The mean nearest-neighbour distance of MoSi2 (I4/mmm) as a function of biaxial strain in the (110) plane

For MoSi2 (I4/mmm), we seek the biaxial strain in the (110) plane at which the mean nearest-neighbour distance equals 2.587 Å within 0.002 Å, using PBE calculations in VASP 6.6.1. For reference, the available settings are -1.5, -0.75, 0, +0.75 and +1.5 %, and no others.

The search starts at 0 %, with a result of 2.604 Å.
It is known that stretching a crystal usually moves its atoms apart. With the current value too high, the next setting to try is -1.5 %, which yields 2.570 Å.
A straight line through the last two runs reaches the target at about -0.75 %. The nearest available setting is -0.75 %, which gives 2.587 Å.
With this, the target of 2.587 Å is reached within the tolerance, and no further runs are needed.

For reference, the runs above are collected below in the order they were made.

```
strain (%)  mean nearest-neighbour distance (Å)
0                                         2.604
-1.5                                      2.570
-0.75                                     2.587
```